We want to find the biaxial strain in the (10-10) plane at which the volume per atom of BaTiSi3O9 (P-6c2) comes to 13.608 Å³, to within 0.020 Å³, and use rigid-ion Morse calculations in LAMMPS 22 Jul 2025 for this purpose. It is worth keeping in mind that the runs are limited to a fixed set of settings, namely -1, -0.5, 0, +0.5 and +1 %.

The search begins at 0 %, where the value is 13.784 Å³. Our current result is too high. We know from physics that stretching a crystal usually gives it more volume. This points to -1 % as the next setting, and the calculation gives 13.607 Å³. Since this lies within the tolerance, no further runs are needed. In total the search took two runs. Between the runs, an interpolation places the exact value of 13.608 Å³ at about -0.994 %.